This section describes a search: at which strain along [0001] under uniaxial stress does the density of Si4SnC5 (P3m1) come to 4.11 g/cm³, within 0.01 g/cm³? The calculations were done with PBE, using GPAW. Only the settings -2, -1, 0, +1 and +2 % can be computed, and the search is restricted to these values.

A first run at 0 % yields 4.15 g/cm³. The result so far is too high, and stretching a crystal usually lowers its density. On that basis the search continues with +2 %, which returns 4.08 g/cm³. The last two points, joined by a straight line, suggest about +1.1 %. We take the nearest available setting, +1 %, which gives 4.11 g/cm³. This meets the target of 4.11 g/cm³ within the tolerance, so no further runs are needed.